This record follows a search through 8 crystals that contain gallium for a mean nearest-neighbour distance of 1.8618 Å, within 0.0070 Å. Each candidate is calculated in turn with CHGNet 0.3.0+D3(BJ), using the chgnet package.

The mean atomic mass of each candidate is already known and is listed below.

```
candidate    structure  mean atomic mass (u)
Al2GaAsP2         P3m1                  43.4
GaTe             P-6m2                  98.7
GaS              P-6m2                  50.9
GaSe             P-6m2                  74.3
AlGa6InP8           Pm                  50.5
GaBPN            P-6m2                  31.4
GaAs       zinc blende                  72.3
Ga2TeSe            R3m                  86.5
```

In earlier results for crystals that contain gallium, the mean nearest-neighbour distance was mostly larger when the mean atomic mass was higher. The next candidate is chosen with this in mind. The first candidate is GaSe, whose mean nearest-neighbour distance comes out at 2.4454 Å. Since the result exceeds the target, the next choice is GaBPN, whose mean atomic mass of 31.4 u is lower. It yields 1.8600 Å. So this is the crystal that was looked for, and no further candidates need to be checked.